# Screening of crystals that contain lithium for a target band gap

This record covers a search among 11 crystals that contain lithium for a band gap of 1.56 eV within 0.30 eV. The band gap of each candidate was calculated individually, using AM05 in Elk 10.4.9. The structures were not relaxed in these runs. They had been relaxed earlier with r2SCAN. The table below gives the known mean atomic mass for every candidate.

| candidate | mean atomic mass (u) |
|---|---|
| LiInO2 (P4/mmm) | 38.4 |
| LiPtSi (half-Heusler) | 76.7 |
| LiInO2 (R-3m) | 38.4 |
| SrLiO2 (P4/mmm) | 31.6 |
| LiF (rock salt) | 13.0 |
| LiMg2Ge (F-43m) | 32.0 |
| Li4ClF3 (Pm-3m) | 15.0 |
| LiSiPb (P6_3/mmc) | 80.7 |
| Li2ClF (P4/mmm) | 17.1 |
| Li3AgSe2 (R-3m) | 47.8 |
| Li2O (antifluorite) | 10.0 |

The choice was guided by earlier results for crystals that contain lithium, among which a higher mean atomic mass mostly went with a smaller band gap. Run one was done for LiInO2 (R-3m) and gave 2.01 eV. The value was above the target. Li3AgSe2 followed, with a higher mean atomic mass of 47.8 u, and yielded 1.37 eV. The requirement was met, and no further crystals were examined.